We want to find the biaxial strain in the (001) plane at which the density of AgSnF6 (P-1) comes to 5.23 g/cm³, to within 0.01 g/cm³, and use PBEsol calculations in SIESTA for this purpose. We cannot choose the setting freely, because runs are possible only at -3, -1.5, 0, +1.5 and +3 %.

A first calculation at 0 % yields 5.12 g/cm³. As stretching a crystal usually lowers its density, and the present value is too low, the search moves towards −3 %. With this setting we obtain 5.23 g/cm³. With this value inside the tolerance, the search is complete after two runs.